Candidate crystals of space group I-4 for a prescribed basal-plane lattice thermal conductivity at 300 K

The question is which of 12 crystals of space group I-4 has a basal-plane lattice thermal conductivity at 300 K of 38 W/(m K), to within 3 W/(m K). Candidates are calculated one after the other with PET-OMAD-S in UPET. The mean atomic mass is already known for every candidate. The table below lists it.

```
candidate   mean atomic mass (u)
BPO4                       17.63
Si9Ge                      32.54
ZnAg2GeTe4                108.02
BAsO4                      24.95
Si9C                       26.48
MgAl2GeN4                  25.87
ZnCu2GeTe4                 96.94
ZnCu2SiS4                  43.60
BNO4                       14.80
Al2GaInN4                  36.82
MgGa2GeN4                  36.55
GaInB2N4                   32.77
```

Among crystals of space group I-4, a higher mean atomic mass mostly goes with a smaller value of the basal-plane lattice thermal conductivity at 300 K, according to earlier results. The search uses this relation.

ZnAg2GeTe4 is calculated first. The result is 1 W/(m K).

Too low a value calls for a lower mean atomic mass. The candidate ZnCu2SiS4, with 43.60 u, is calculated next and gives 8 W/(m K).

This result is too low. A crystal with a lower mean atomic mass is taken next. This is BNO4, with a mean atomic mass of 14.80 u, and it gives 76 W/(m K).

A linear estimate based on the two most recent results suggests a mean atomic mass of about 30.89 u. The nearest remaining crystal is Si9Ge, whose mean atomic mass is 32.54 u. It gives 38 W/(m K).

This crystal meets the target of 38 W/(m K) within the tolerance. Four runs were needed in total.